# A wanted density for ZrAg (P4/nmm), reached by changing the pressure

The density of ZrAg (P4/nmm) should reach 8.924 g/cm³ within 0.040 g/cm³. The pressure is varied to find the point. Method: PBEsol, program: the unnamed code. The available settings are 0, 3, 6, 9 and 12 GPa. No others can be run.

The search starts at 0 GPa, which gives 8.532 g/cm³.

The result is too low. From physics, pressure raises the density. That points to 3 GPa as the next setting. 3 GPa gives 8.733 g/cm³.

The last two points on a straight line give about 5.9 GPa for the target. The run goes to 6 GPa, the nearest option, and gives 8.921 g/cm³.

This is close enough. The search is complete after three runs.

The table below gives every run described above, in order.

| pressure (GPa) | density (g/cm³) |
|---|---|
| 0 | 8.532 |
| 3 | 8.733 |
| 6 | 8.921 |